Among 12 crystals of three elements, I searched for one with a band gap of 7.516 eV, within 0.100 eV. The calculations used HSE06@PBE in GPAW, one candidate per run. Before these calculations, the structures were relaxed with PBEsol.

For all candidates, the mean atomic mass is known beforehand:

```
candidate	structure	mean atomic mass (u)
ZnHgS2	P2	82.5
SiGe4Sn	C2	72.9
SiGe5N8	R-3m	35.9
ZrWO5	I4mm	50.7
MgSO4	I-4	20.1
CsS3Cl	R3m	52.9
Zr3HfSe8	Amm2	90.3
KYSe2	R-3m	71.5
CdSn2Cl6	P-31m	62.5
BaPI	Cc	98.4
ZrGe3O8	I-42m	36.4
ZnPbS2	R3m	84.2
```

Earlier results for crystals of three elements show that those with a higher mean atomic mass mostly have a smaller band gap. I used that to choose among the candidates. SiGe5N8 came first. Its band gap is 3.397 eV. Too low, so I picked MgSO4, whose mean atomic mass is lower at 20.1 u. Its result is 7.447 eV. So this is the crystal that meets 7.516 eV.